**How to screen crystals of three elements for a target shear modulus**

In this example, the question is which of 16 crystals of three elements has a shear modulus of 114.88 GPa, within 6.00 GPa. We calculate the shear modulus for one candidate at a time, using PET-OMat-S in UPET 0.3.1. Here is the volume per atom of every candidate, taken from earlier calculations:

| candidate | structure | volume per atom (Å³) |
|---|---|---|
| LaCu3Sn2 | P6/mmm | 20.230 |
| Hf2TaSi2 | P4/mbm | 17.291 |
| NbWMo2 | Imm2 | 16.436 |
| TiIn3O6 | R3 | 12.850 |
| CsHg4As3 | P4/mmm | 29.495 |
| Ti3NbN4 | I4/mmm | 10.011 |
| NbReSi4 | C2/m | 13.910 |
| YPtBi | half-Heusler | 25.588 |
| CoIrW6 | Pm-3 | 15.417 |
| TiSi3Ge4 | P-43m | 23.152 |
| Ga3InP4 | P-43m | 22.211 |
| Cr3GeO8 | Pmmm | 9.918 |
| BaAl2In2 | Imm2 | 27.288 |
| ScFeRh | Imma | 15.504 |
| Zr3Te2Se | Cmcm | 22.874 |
| Hf2CN | P4/mmm | 12.098 |

What do earlier results for crystals of three elements tell us? Mostly, a larger volume per atom goes together with a lower shear modulus, and we will let this guide the choice.

The first candidate is Ti3NbN4, and its shear modulus comes out as 147.89 GPa. Because the result is too high, we choose NbReSi4, whose volume per atom of 13.910 Å³ is larger. Its result is 158.55 GPa. Contrary to expectation, NbReSi4 moved the result away from the target. The volume per atom alone does not decide the outcome, and the search goes on. Because the result is too high, we choose LaCu3Sn2, whose volume per atom of 20.230 Å³ is larger. Its result is 26.27 GPa. From the last two results, a linear estimate points to a volume per atom of roughly 15.996 Å³. We try NbWMo2, whose volume per atom of 16.436 Å³ is nearest, and obtain 98.47 GPa. Using a straight line through the two latest results, the estimate is a volume per atom of about 15.574 Å³. Of the candidates left, ScFeRh (15.504 Å³) is closest, and its result is 55.68 GPa. This time the rule of thumb did not hold: ScFeRh took us further from the target. Clearly the volume per atom is not the only factor, so we go on. Because the result is too low, we choose CoIrW6, whose volume per atom of 15.417 Å³ is smaller. Its result is 113.19 GPa. This crystal matches the target, which ends the search after six runs.